10 crystals of space group R-3m that contain antimony. Looking for an elastic constant C13 of 14.12 GPa (within 1.00 GPa). One calculation per candidate, PET-OMAD-S in UPET 0.3.1.

Earlier calculations give the formation energy of each candidate. They are listed below.

| candidate | formation energy (eV/atom) |
|---|---|
| AuSbS2 | -0.0553 |
| NaSbTe2 | -0.4313 |
| NaAg4Sb2 | -0.0807 |
| Sb4C3 | 1.1702 |
| Ba2SbCl | -1.6115 |
| Mg4ZnSb | -0.1575 |
| In4BSb4As | 0.2172 |
| Bi3Sb2Te5 | -0.0672 |
| NaPt4Sb2 | -0.2882 |
| K3Cu3Sb2 | -0.1761 |

For crystals of space group R-3m that contain antimony, a higher formation energy mostly goes with a higher elastic constant C13. That is from earlier results. We use it to pick the next candidate.

First calculation, Bi3Sb2Te5: 46.33 GPa. Over target, so lower formation energy next. Candidate Ba2SbCl, formation energy -1.6115 eV/atom. Result: 14.96 GPa. The crystal we looked for is found. The search ends.